Task: find the biaxial strain in the (001) plane at which the density of Al2B3Sb5 (I-4m2) reaches 5.094 g/cm³ within 0.007 g/cm³, using PBE calculations in VASP. The available settings are -1, -0.5, 0, +0.5 and +1 %, and no others.

First, at 0 %, the result is 5.060 g/cm³. The current value is too low. As stretching a crystal usually lowers its density, -1 % is the setting to try next. It gives 5.127 g/cm³. A straight line through the last two runs reaches the target near -0.51 %. The nearest available setting, -0.5 %, gives 5.093 g/cm³. This matches 5.094 g/cm³ within the tolerance. The search ends after three runs.